### On the pressure required for a given volume per atom in CsPbBr2Cl (P4/mmm)

At which pressure does the volume per atom of CsPbBr2Cl (P4/mmm) reach 39.659 Å³, within 0.200 Å³? This was determined by PBE calculations in Quantum ESPRESSO. Runs can be carried out at 0, 0.5, 1, 1.5 and 2 GPa and at no other settings.

The first run, at 0 GPa, gives 41.367 Å³. The result up to this point is too high. Given that pressure lowers the volume per atom, the setting 0.5 GPa is taken next, and it gives 40.424 Å³. The last two runs, joined by a straight line, point to approximately 0.91 GPa. At 1 GPa, the closest available setting, the value is 39.523 Å³. The result is within the tolerance, so no further runs are needed. The search required three runs in total.